**Determining the share of P replaced by As needed for a given density of MoP (WC type)**

Our question concerns MoP (WC type): for which share of P replaced by As is its density equal to 8.74 g/cm³, within a tolerance of 0.07 g/cm³? We answer it by calculation, using VASP with rev-vdW-DF2. It should be kept in mind that runs are possible at 0, 33.3, 66.7, 83.3 and 100 % and at no other settings.

We begin at 66.7 % and obtain 8.29 g/cm³. This is too low. Since a single run does not tell us in which direction to go, we make a second run at 83.3 %, which gives 8.53 g/cm³. A linear estimate from the last two runs places the target near 98 %. The closest setting we can use is 100 %, and there the result is 8.75 g/cm³. This is within the tolerance of the target, so the search ends here after three runs.